Calculations with PBEsol in VASP 6.6.1 are used to track down the biaxial strain in the (001) plane at which the volume per atom of TiPtSi (Pnma) comes to 14.932 Å³, allowing a margin of 0.030 Å³. Because runs can only be performed at 0, +1, +2 and +3 %, the question comes down to choosing among these settings.

Starting at +1 %, the calculation returns 14.728 Å³. It is known that stretching a crystal usually gives it more volume. Since the value found so far is too low, the search shifts accordingly to +3 %, where the result is 15.118 Å³. A straight line through the last two runs reaches the target at about +2.0 %. The nearest available setting is +2 %, which gives 14.921 Å³. That falls inside the tolerance, which brings the search to a close.